For YNi2B2C (I4/mmm), the product of resistivity and mean free path should reach 9.599 ×10⁻¹⁶ Ω m², give or take 0.020 ×10⁻¹⁶ Ω m². The setting varied is the biaxial strain in the (001) plane, and each run uses PBEsol in the unnamed plane-wave code. Runs are available only at the following settings: -3, -2, -1 and 0 %.

The search starts at 0 %, which gives 10.031 ×10⁻¹⁶ Ω m². Since the first value, taken at one end of the available settings, was too high, the remaining candidates all lie on a single side. Next comes −2 %, and it gives 9.765 ×10⁻¹⁶ Ω m².

A straight line through the last two runs reaches the target at about −3.2 %. The nearest available setting is −3 %, which gives 9.589 ×10⁻¹⁶ Ω m². That is within the tolerance, so the search ends here.